Task: find the strain along [001] under uniaxial stress at which BaTe (rock salt) has a lattice thermal conductivity at 300 K of 7.08 W/(m K), give or take 0.05 W/(m K). Each run uses PET-MAD-S 1.6 in UPET 0.3.1. Only a fixed set of settings is allowed: -0.75, 0, +0.75 and +1.5 %.

At +0.75 %, the starting point, the value is 7.53 W/(m K).

The value is above the target. To find out which way to move, we add a run at +1.5 %. This gives 7.10 W/(m K). The result falls within the tolerance. No further runs are needed.